**Target volume per atom: a search among crystals that contain oxygen**

Among 9 crystals that contain oxygen, we look for one whose volume per atom lies within 0.200 Å³ of 14.557 Å³. The calculations use the unnamed code at the r2SCAN+D3(BJ) level, one candidate at a time. Each candidate's mean atomic mass has already been determined and is shown in the following table.

| candidate | structure | mean atomic mass (u) |
|---|---|---|
| ZrO2 | P4_2/nmc | 41 |
| Te2H3C4NO | P-1 | 31 |
| Ta2O5 | Pmmn | 63 |
| H3C4S2NO | P-1 | 13 |
| H2C11OF4 | P-1 | 13 |
| La2O3 | P-3m1 | 65 |
| CaMgC2O6 | R-3 | 18 |
| Ca2SiO4 | I4/mmm | 25 |
| H2C6S2I2O | P-1 | 31 |

Among crystals that contain oxygen, a higher mean atomic mass has mostly gone with a larger volume per atom in earlier results. The search uses this to decide which candidate to try.

First, H3C4S2NO is calculated, giving 12.206 Å³. As the value falls short of the target, a crystal with a higher mean atomic mass is chosen next. This is Te2H3C4NO, at 31 u, and the result is 14.528 Å³. That matches the target within the tolerance, and the search stops.